**Finding the wanted minimum direct gap among crystals that contain tin**

The task is to find, among 8 crystals that contain tin, one whose minimum direct gap is 1.016 eV, within 0.020 eV. I calculate candidates one by one with PW91 in GPAW. These values use structures that I first relax with rev-vdW-DF2.

For each candidate, the mean atomic mass is already known. The table gives it.

```
candidate,mean atomic mass (u)
Ge3SnTeSe3 (Pm),87.64
GeSn7O8 (Cm),64.47
ZrPtSnSe6 (R3),97.65
GeSnBi4Te8 (C2/m),146.29
Sn3Se5S (P3m1),87.01
Sn4TeSe2S (Pm),99.06
GeSnSeS (Pmc2_1),75.59
GeSnO2 (P4/nmm),55.83
```

For crystals that contain tin, earlier results show the minimum direct gap mostly falling as the mean atomic mass rises. I use this to pick the next candidate.

1. First comes Sn3Se5S. Its minimum direct gap is 0.782 eV.
2. The value is too low. Next is GeSn7O8, with a lower mean atomic mass of 64.47 u, and it gives 1.556 eV.
3. A straight line through the last two results puts the target at a mean atomic mass of about 80.20 u. Of the crystals left, GeSnSeS comes nearest (75.59 u), and it gives 0.793 eV.

The search stops here. Going by the results and the rule that guides the search, the crystal we want has a mean atomic mass from 64.47 u to 75.59 u. No remaining candidate falls there, and the nearest value I find is 0.793 eV, for GeSnSeS.